The target is a mean nearest-neighbour distance of 2.3480 Å for Ni2PdPtSi4 (Pm), to within 0.0004 Å. The setting varied is strain along [010] under uniaxial stress, and each run uses r2SCAN in VASP. The data cover the settings 0, +1.5, +3 and +4.5 % and no others.

A first calculation at +1.5 % returns 2.3452 Å. The value so far is too low. Since stretching a crystal usually moves its atoms apart, the next setting is +4.5 %, on the side this points to. It gives 2.3513 Å. The last two runs, joined by a straight line, point to roughly +2.9 %. +3 % is the closest setting available and yields 2.3480 Å. The search is complete after three runs, since the result lies within the tolerance.